Among 10 crystals that contain aluminium, the one with a formation energy of -0.80 eV/atom, within 0.08 eV/atom, is sought. The formation energy is calculated with MACE-MPA-0 in MACE for one candidate at a time.

The mean nearest-neighbour distance of each candidate, known from earlier calculations, is listed below.

<table>
<tr><th>candidate</th><th>structure</th><th>mean nearest-neighbour distance (Å)</th></tr>
<tr><td>Al2SbAs</td><td>Cm</td><td>2.53</td></tr>
<tr><td>Al3CoPt4</td><td>P3m1</td><td>2.55</td></tr>
<tr><td>LaTa2AlO8</td><td>Cm</td><td>1.93</td></tr>
<tr><td>AlCoCuRu</td><td>F-43m</td><td>2.54</td></tr>
<tr><td>Al2Sn</td><td>antifluorite</td><td>2.88</td></tr>
<tr><td>Al2GaSb3</td><td>Cc</td><td>2.68</td></tr>
<tr><td>Al5BN6</td><td>R3</td><td>1.77</td></tr>
<tr><td>TiAl3Ru4</td><td>Im-3m</td><td>2.63</td></tr>
<tr><td>AlSbO3</td><td>R3m</td><td>1.91</td></tr>
<tr><td>Al2In4Sb3As3</td><td>C2</td><td>2.61</td></tr>
</table>

Candidates are selected using a trend found in earlier results for crystals that contain aluminium: those with a larger mean nearest-neighbour distance mostly have a higher formation energy.

The search starts with Al2In4Sb3As3, which gives -0.21 eV/atom.

The last result exceeds the target. A candidate with a smaller mean nearest-neighbour distance is therefore calculated: Al2SbAs (2.53 Å), which yields -0.30 eV/atom.

A smaller mean nearest-neighbour distance is sought in the next candidate because the last result lies above the target. This leads to LaTa2AlO8, with 1.93 Å, which gives -3.09 eV/atom.

The search was concluded without a match after three runs. Based on the results obtained and the rule used to guide the search, the sought crystal is expected to have a mean nearest-neighbour distance between 1.93 Å and 2.53 Å, but none of the untried candidates falls within this range. The closest result was obtained for Al2SbAs, with -0.30 eV/atom.